Finding a crystal with a given elastic constant C33 among crystals that contain cadmium

We have 8 crystals that contain cadmium. We want one with an elastic constant C33 of 96.06 GPa, give or take 3.00 GPa. Each candidate is calculated separately with PET-OMat-S in UPET. Earlier calculations give the volume per atom of each candidate. The table below lists these values.

```
candidate      structure  volume per atom (Å³)
Cd2SbCl             R-3m                28.001
Cd2SiSnP4            I-4                23.865
Mg3Cd4HgSe4S4       P3m1                26.948
Mg2ZnCdO4           P3m1                13.395
Zn4CdFeAu2          R-3m                15.910
MgZnCd2S4           P3m1                23.882
VCd2BO6               R3                11.796
Zn3CdSeS3           P3m1                22.483
```

Earlier work on crystals that contain cadmium gives us a hint. If the volume per atom is larger, the elastic constant C33 is mostly lower. We follow this hint when choosing.

The first candidate is Mg3Cd4HgSe4S4. Its elastic constant C33 comes out as 78.25 GPa. This falls short of the target. Next we look for a smaller volume per atom. We take MgZnCd2S4, whose volume per atom is 23.882 Å³. It yields 97.30 GPa. So this crystal matches the target of 96.06 GPa. We can stop the search now.